The electron affinity of LiCl (rock salt) should reach 1.196 eV, within 0.009 eV. The thickness of a film with (110) faces needed for this is found by r2SCAN calculations in GPAW. The available settings are limited to 3.6, 5.4, 7.2 and 9 Å.

The first run, at 5.4 Å, gives 1.344 eV.

Too high, and the direction is not yet known. A probe at 9 Å gives 1.190 eV.

The result meets the target of 1.196 eV within tolerance, so the search stops here, after two runs.